The aim is a band gap of 1.319 eV for GeSnO4 (I-4m2), within 0.030 eV, by changing the biaxial strain in the (100) plane. Each setting was calculated with PW91, using GPAW. Before these calculations, the structures were relaxed with PBEsol, which is a different method from the one used for the values here. Since the calculations can only be done at -4.5, -3, -1.5 and 0 %, the question really comes down to which of these settings gets closest.

The first run, at -4.5 %, gives 1.888 eV. Starting at an extreme setting has a useful consequence here: the value was too high, so every remaining candidate lies on the same side. The next run used -1.5 % and returned 1.504 eV. From the last two runs, a linear estimate gives about -0.1 %. Taking the nearest available setting, 0 %, the result is 1.313 eV. That is within the tolerance, so the search stops here.